We look for a volume per atom of 10.41 Å³, within 0.20 Å³, among 11 crystals that contain oxygen. Each candidate is calculated in turn with r2SCAN in VASP. The mean atomic mass of each candidate is already known and is listed below.

```json
[
  {"candidate": "Sc2TiAlO6", "structure": "P4/mmm", "mean atomic mass (u)": 26},
  {"candidate": "MgCu3O4", "structure": "P3m1", "mean atomic mass (u)": 35},
  {"candidate": "BaCaHf2O6", "structure": "Amm2", "mean atomic mass (u)": 63},
  {"candidate": "TaIrO4", "structure": "Pmn2_1", "mean atomic mass (u)": 73},
  {"candidate": "Si2Sb2O7", "structure": "Fd-3m", "mean atomic mass (u)": 37},
  {"candidate": "K2HBrO", "structure": "P2_1/m", "mean atomic mass (u)": 35},
  {"candidate": "Ca2ZrHfO6", "structure": "R3m", "mean atomic mass (u)": 45},
  {"candidate": "CO2", "structure": "P6_422", "mean atomic mass (u)": 15},
  {"candidate": "BeO", "structure": "wurtzite", "mean atomic mass (u)": 13},
  {"candidate": "CaZrAl2O6", "structure": "P4/mmm", "mean atomic mass (u)": 28},
  {"candidate": "YSc2AlO6", "structure": "R-3", "mean atomic mass (u)": 30}
]
```

The choice is guided by a trend seen earlier for crystals that contain oxygen. Those with a higher mean atomic mass mostly show a larger volume per atom.

The search begins with BaCaHf2O6, whose volume per atom is 13.90 Å³.

The result is too high. We move to a crystal with a lower mean atomic mass, Ca2ZrHfO6 (45 u), which gives 13.91 Å³.

Ca2ZrHfO6 does not follow the rule of thumb: its result is further from the target. Other factors besides mean atomic mass play a part, so we go on. Since the value lies above the target, we take YSc2AlO6, whose mean atomic mass is lower at 30 u. Its result is 11.79 Å³.

A linear estimate through the last two points gives a mean atomic mass of about 20 u. The remaining crystal closest to that is CO2, at 15 u. It comes out at 8.07 Å³.

Through the last two results a straight line suggests a mean atomic mass near 24 u. Sc2TiAlO6, at 26 u, is the nearest of the remaining candidates and gives 10.29 Å³.

This crystal is the one that was looked for, so the search stops here.